**Searching among films that contain cadmium for a given ionisation energy**

The task: find which of 10 films that contain cadmium reaches an ionisation energy of 6.061 eV, within 0.030 eV, calculating one candidate at a time with r2SCAN in VASP.

The band gap of the candidates, taken from earlier calculations, is listed below.

\begin{tabular}{lrrr}
\hline
candidate & crystal structure & film & band gap (eV) \\
\hline
ZnCdSe2(010) & Pmc2\_1 & 21.6 Å & 1.586 \\
CdZnS2(110) & I-42d & 6.0 Å & 2.483 \\
Cd4HgS5(11-20) & R3m & 4.1 Å & 2.212 \\
CdSnP2(110) & I-42d & 4.2 Å & 1.605 \\
Cd3SeS2(11-20) & P-3m1 & 7.7 Å & 0.588 \\
MgCd3O4(010) & Amm2 & 8.6 Å & 1.050 \\
ZnCdTe2(010) & Cm & 11.1 Å & 1.915 \\
Cd5Se4S(100) & Imm2 & 8.7 Å & 1.847 \\
Cd2Hg2Te3Se(11-20) & R3m & 6.9 Å & 1.254 \\
ZnCd2Te2Se(010) & Imm2 & 6.6 Å & 1.514 \\
\hline
\end{tabular}

For films that contain cadmium, earlier results link a larger band gap to a higher ionisation energy in most cases, which guides the choice of candidate.

The first result, for CdZnS2(110), is 6.192 eV. The value is too high, so Cd4HgS5(11-20) is tried next for its smaller band gap of 2.212 eV. It gives 6.078 eV. This is the crystal that was looked for, and the search ends.